**Target lattice parameter a for Si2GeO6 (C222): search over pressure**

Task: find the pressure at which the lattice parameter a of Si2GeO6 (C222) reaches 5.01 Å, within 0.01 Å. Each run calculates the lattice parameter a with PET-OMAD-S+D3(BJ) in UPET. Each run must use one of the following settings: 0, 2.5, 5, 7.5 and 10 GPa.

The first run, at 0 GPa, gives 5.13 Å. The current value is too high. Since pressure usually shortens the lattice parameters, the next run uses 5 GPa, which gives 5.07 Å. Drawing a straight line through the last two runs puts the target at about 10.0 GPa. The run at 10 GPa, nearest to it, gives 5.01 Å. This meets the target 5.01 Å within the tolerance. The search ends here, after three runs.